# Searching crystals of three elements for a target mean nearest-neighbour distance

To find which of 8 crystals of three elements reaches a mean nearest-neighbour distance of 2.47 Å within 0.02 Å, the candidates are calculated one after another with UPET 0.3.1 at the PET-OMat-S level. Each candidate's mean atomic mass, known from the outset, is collected in the table that follows.

```
candidate,structure,mean atomic mass (u)
Zr2NbN3,Immm,52.90
KLuS2,R-3m,69.55
Ga2HgTe4,I-4,121.49
Ti6NbN7,R-3m,34.15
Hf3CN2,I4/mmm,95.92
Ni2Cu2Rh,I4/mmm,69.48
Mn3Co2Ni,P4/mmm,56.90
Zr3AlN,Cmcm,62.93
```

Since earlier results for crystals of three elements show that those with a higher mean atomic mass mostly have a larger mean nearest-neighbour distance, the mean atomic mass of each candidate offered a guide to where its mean nearest-neighbour distance would lie.

1. The first calculation, for Zr2NbN3, returns 2.26 Å.
2. The value lies below the target, which points to a candidate whose mean atomic mass is higher. For KLuS2, with 69.55 u, the result is 2.83 Å.
3. A straight line through the last two points indicates a mean atomic mass of about 59.03 u, and Mn3Co2Ni, whose mean atomic mass of 56.90 u is the nearest among the rest, returns 2.48 Å.

As this result meets the target within the tolerance, this crystal is the one being looked for, and the search was complete after three runs.